# Finding the biaxial strain in the (001) plane at which AlInCu2S4 (I-4) reaches a wanted density

For AlInCu2S4 (I-4), we ask which biaxial strain in the (001) plane gives a density of 4.153 g/cm³, with a tolerance of 0.006 g/cm³, and answer it with PET-OMat-S runs in UPET. Runs can be performed at -2, -1, 0, +1 and +2 %, but not at any intermediate setting.

A first run at 0 % gives 4.090 g/cm³.

Because stretching a crystal usually lowers its density, a value that is too low points toward -2 %. That run gives 4.155 g/cm³.

This matches the target of 4.153 g/cm³ within the tolerance, so the search ends.